Adjusting the pressure to set the maximum zone-centre phonon frequency without LO shift of HfTaN2 (P-6m2)

We sought the pressure at which HfTaN2 (P-6m2) had a maximum zone-centre phonon frequency without LO shift of 669 cm⁻¹, within 1 cm⁻¹, and answered the question with PBEsol in VASP 6.6.1. No settings other than 0, 2, 4, 6 and 8 GPa could be used for the runs.

At 0 GPa, the first calculation yielded 665 cm⁻¹. A value that was too low came from the first run, which had used the outermost setting. This left settings on a single side, and the run with 2 GPa that came next gave 672 cm⁻¹. 0 GPa and 2 GPa were neighbouring settings, and the target of 669 cm⁻¹ lay between their results, yet neither came within the tolerance. The closer was 2 GPa, with 672 cm⁻¹. A straight line between the two results reached the target at about 1.1 GPa.